We look for the strain along [1-100] under uniaxial stress that gives YSc2N3 (P-3m1) a volume per atom of 12.243 Å³, to within 0.010 Å³. Each run is a PBEsol calculation in SIESTA. Each run must use one of the listed settings. These are -1.6, -0.8, 0, +0.8 and +1.6 %.

The search begins at 0 %, with a result of 12.219 Å³. We know that stretching a crystal usually gives it more volume. The current value is too low. This points to +0.8 % as the next setting. The result is 12.279 Å³. The search ends without a match. Settings 0 % and +0.8 % are neighbours, and 12.243 Å³ falls between their results. Both miss the tolerance. Of the two, 0 % comes closest at 12.219 Å³. Linear interpolation puts the target near +0.32 %.